Using GFN1-xTB as run in tblite, calculations are performed for SiSn (zinc blende) at several values of the share of Sn replaced by Ge until its Poisson's ratio lies within 0.003 of 0.324. It should be kept in mind that the runs are restricted to the settings 0, 50, 75 and 100 %.

At 0 %, the first run gives a value of 0.335.

The search began at one of the two extreme settings, and the value obtained there was too high. This leaves only the settings on a single side as options, and 75 % was run next. It gave 0.306.

A straight line through the last two results reaches the target at about 28 %. The nearest available setting is 50 %, which gives 0.325.

This result lies close enough to the target, so no further runs are needed.

Each of the runs mentioned above is listed in the table that follows, in the order of calculation.

```
share replaced (%)	Poisson's ratio
0	0.335
75	0.306
50	0.325
```